Here we search for the biaxial strain in its plane that brings the density of states near the Fermi level of NbWMo2Se3S5 (single layer) to 0.305 states/eV per atom, to within 0.008 states/eV per atom. Each trial is a calculation with PBE in SIESTA. Only -2, -1, 0, +1 and +2 % are available as settings for the runs, and any answer must be chosen from among them.

The first run is made at 0 % and gives a value of 0.330 states/eV per atom. The value is above the target. Since one run does not show the direction, we try +2 % next and get 0.277 states/eV per atom. A straight line through the last two runs reaches the target at about +0.9 %. The nearest setting available is +1 %, and it gives 0.301 states/eV per atom. That result is close enough to the target, 0.305 states/eV per atom, and the search ends after three runs.